At which share of Se replaced by P does the density of LaSe (rock salt) come to 6.501 g/cm³, within 0.070 g/cm³? This was determined from PET-OMAD-S calculations in UPET 0.3.1. Only a fixed set of settings can be used for the runs, namely 0, 25, 50, 75 and 100 %.

The initial run was done at 25 % and yields 6.284 g/cm³. This is too low, and from one run the direction to go is not known, so a second run is made at 0 %. It gives 6.633 g/cm³. Neither 0 % nor 25 % gives a result within tolerance, although the target of 6.501 g/cm³ lies between them and no setting exists in between. The nearer of the two is 0 %, at 6.633 g/cm³. Interpolating linearly, the target would be reached at about 9 %.